We set out to find which of 11 crystals of three elements has a band gap of 6.0 eV, within 0.3 eV, calculating the band gap with G0W0@PBE in VASP 6.6.1 for one candidate at a time. Before these calculations, the crystal structures had been relaxed with PBEsol.

For each candidate we already had the mean atomic mass, as shown in the following table.

| candidate | mean atomic mass (u) |
|---|---|
| Li2SiO3 (Cmc2_1) | 14.99 |
| AlHO2 (Pmn2_1) | 15.00 |
| TaVO5 (Cm) | 44.56 |
| Sr2SnO4 (I4/mmm) | 51.14 |
| YAlN2 (R-3m) | 35.98 |
| Si4GeSn (I-4m2) | 50.61 |
| YCuO2 (R-3m) | 46.11 |
| NaNbO3 (R-3) | 32.78 |
| HfPtGe (half-Heusler) | 148.73 |
| SnSiO4 (I4_1/a) | 35.13 |
| Al2InN3 (Immm) | 35.13 |

Among crystals of three elements, a higher mean atomic mass has generally gone together with a smaller band gap in earlier results, so the search was steered accordingly. The search opened with YAlN2, which gave 1.5 eV. As that fell short of the target, Li2SiO3 followed, a crystal with a lower mean atomic mass (14.99 u), and it gave 8.1 eV. Drawing a straight line through the two most recent results points to a mean atomic mass of roughly 21.67 u. Among the candidates left, AlHO2 lies closest, at 15.00 u, and its calculation returned 8.9 eV. The calculation for AlHO2 did not follow the rule of thumb and led away from the target, so the mean atomic mass cannot be the whole story. We pressed on with the remaining candidates. With the value above the target, we moved to SnSiO4, whose mean atomic mass of 35.13 u is higher, and found 3.8 eV. From a linear estimate based on the last two results we expected the target near a mean atomic mass of 26.45 u, so we took NaNbO3, the closest remaining candidate at 32.78 u, and obtained 6.1 eV. That matches the target of 6.0 eV, and the search was complete.